Progress on screening crystals that contain titanium by formation energy

The aim here is to find, among 11 crystals that contain titanium, one with a formation energy of −1.2209 eV/atom to within 0.1000 eV/atom. Each candidate gets its own PBEsol calculation in VASP, one after the other.

From previous calculations we know the mean nearest-neighbour distance for every candidate. Here they are:

<table>
<tr><th>candidate</th><th>mean nearest-neighbour distance (Å)</th></tr>
<tr><td>TiWN2 (Pmm2)</td><td>2.14</td></tr>
<tr><td>HfTi2MoO8 (C222)</td><td>1.97</td></tr>
<tr><td>Li2TiTa (Pmm2)</td><td>2.69</td></tr>
<tr><td>TiSn3O6 (P4/mmm)</td><td>2.12</td></tr>
<tr><td>TiNb3H8 (Pm-3m)</td><td>1.92</td></tr>
<tr><td>TiNiSn (half-Heusler)</td><td>2.54</td></tr>
<tr><td>HfTiGeO6 (Imm2)</td><td>2.05</td></tr>
<tr><td>ZrTiO4 (Pmmm)</td><td>2.00</td></tr>
<tr><td>Ti2V3Ge3 (P6_3/mcm)</td><td>2.49</td></tr>
<tr><td>TiTaCu2 (Heusler)</td><td>2.65</td></tr>
<tr><td>TiNb3 (P2/m)</td><td>2.79</td></tr>
</table>

In earlier results for crystals that contain titanium, those with a larger mean nearest-neighbour distance have tended to show a higher formation energy, and we use that to choose the next candidate. We began with TiTaCu2, whose formation energy comes out at 0.0899 eV/atom. To bring the value down to the target, we chose a crystal with a smaller mean nearest-neighbour distance, namely TiWN2 at 2.14 Å. The result is −1.2452 eV/atom. With that, we have found the crystal we wanted, and no further candidates need checking.